# Selection of crystals of four elements by formation energy

Among 14 crystals of four elements, one is sought whose formation energy lies within 0.1000 eV/atom of -0.5584 eV/atom. Candidates are calculated one after the other, using LDA in SIESTA 5.4.2. The table below gives the known mean atomic mass of every candidate.

```
candidate     structure  mean atomic mass (u)
Ni3RuSi3Ge           Pm                 54.25
Ge2BiSb3Se8        C222                 96.52
Li2TaNbO6        P4/mmm                 38.37
In2Ag7Au5Sn2      I-42m                137.94
Zr2TaWSi4            Pm                 82.45
NaScZn4As4         P2/m                 62.92
NbPt2Te2Se4        C2/m                117.13
Al2GaInS6         P-3m1                 43.09
Au2PdSn2Sb        P-4m2                143.26
TaNbCN              R3m                 74.97
Ba3Sc2O5F2       I4/mmm                 51.66
HfTiPb2O6        P4/mmm                 73.68
HfIr2WO8           Pmmm                 72.90
Al4In4Se5S3          Pm                 66.14
```

Among crystals of four elements, those with a higher mean atomic mass mostly have a higher formation energy. The search uses this as a guide.

1. The first run is for HfTiPb2O6. Its formation energy is -2.9083 eV/atom.
2. Below the target. The search turns to In2Ag7Au5Sn2, whose mean atomic mass is 137.94 u, a higher value. Its result is -0.0821 eV/atom.
3. By a straight line through the last two results, the target lies at a mean atomic mass of about 127.11 u. Among those not yet calculated, NbPt2Te2Se4 is closest, with 117.13 u. Its result is -0.3008 eV/atom.
4. A straight line through the last two results puts the target at a mean atomic mass of about 92.62 u. Of the candidates left, Ge2BiSb3Se8 comes nearest, with 96.52 u. It gives -0.1627 eV/atom.
5. Ge2BiSb3Se8 did not behave as the rule of thumb expects. Its result went further from the target. So the mean atomic mass alone does not decide. Since the value was above the target, Zr2TaWSi4 was tried next, with a lower mean atomic mass of 82.45 u. The result was -0.6021 eV/atom.

Zr2TaWSi4 meets the target with -0.6021 eV/atom.